The question is at which biaxial strain in the (10-10) plane the volume per atom of Fe3Sn (P6_3/mmc) reaches 14.033 Å³, within 0.020 Å³. Calculations with PET-OMat-S in UPET answer it. The permitted settings are -0.5, 0, +0.5 and +1 %. Runs at other settings are not possible.

At 0 % the result is 13.898 Å³. It is known that stretching a crystal usually gives it more volume. The value reached so far is too low. The next run therefore uses +1 %. Its result is 14.067 Å³. The results at 0 % and +1 % bracket the target. A run at +0.5 % lies between them. Its value is 13.982 Å³. The results for +0.5 % and +1 % straddle 14.033 Å³. The two settings are neighbours, so no setting lies between them. Neither result is close enough. The closest setting is +1 %, with a value of 14.067 Å³. The target would be reached at about +0.80 % on a straight line.